## Pressure needed for a given lattice parameter c in YScTi2O6 (P3m1)

Calculations with PBE, run in VASP, were used to find the pressure that brings the lattice parameter c of YScTi2O6 (P3m1) to 10.9630 Å, allowing a deviation of 0.0200 Å. Calculations for this entry are available only at 0, 1.5, 3, 4.5 and 6 GPa.

At 0 GPa, the starting point, the calculation yields 11.2813 Å. Given that pressure usually shortens the lattice parameters, a result that is too high calls for a move toward 3 GPa. The run there gives 11.1100 Å.

A linear estimate from the last two results puts the target near 5.6 GPa, so the next run is at 6 GPa, the closest setting available, and gives 10.9700 Å. This result lies within the tolerance, and the search ends.